**Setting the mean nearest-neighbour distance of Zr3PbO4F6 (Fm-3m) by biaxial strain in the (001) plane**

Calculations with CHGNet 0.3.0 in the chgnet package determine at which biaxial strain in the (001) plane the mean nearest-neighbour distance of Zr3PbO4F6 (Fm-3m) reaches 2.2153 Å, to within 0.0009 Å. Calculations are available only at -1.5, -0.75, 0, +0.75 and +1.5 %.

At +1.5 %, the first run yields 2.2191 Å. So far the result is too high. Because stretching a crystal usually moves its atoms apart, the search moves to +0.75 %. The result there is 2.2177 Å. The linear estimate from the last two runs is about −0.54 %. The closest setting available is −0.75 %, which gives 2.2088 Å. A straight line through the two latest results meets the target near +0.35 %, so the next run uses 0 % and gives 2.2152 Å. The value falls within the tolerance, and no further runs are needed.